Which of 15 crystals of space group Pm-3m comes to a density of 6.245 g/cm³, within 0.600 g/cm³, was determined through successive PBEsol calculations in VASP, one candidate per run. For all candidates, the mean atomic mass is known beforehand, as shown below.

| candidate | mean atomic mass (u) |
|---|---|
| I | 127 |
| CdPt3C | 142 |
| Os | 190 |
| Ag | 108 |
| Gd | 157 |
| Zn3SnO | 66 |
| Zr | 91 |
| Li3SI | 36 |
| Mg3SiC | 23 |
| Ca | 40 |
| Ta | 181 |
| Hg | 201 |
| KSi6 | 30 |
| YB6 | 22 |
| Cl | 35 |

The choice was guided by earlier results for crystals of space group Pm-3m, in which a higher mean atomic mass usually accompanied a higher density.

The first candidate is Ca, whose density comes out as 1.593 g/cm³. The value being too low, the search turns to Zr, which has a higher mean atomic mass (91 u). Its calculated value is 6.438 g/cm³. This crystal is therefore the one that was sought, and the search ended there.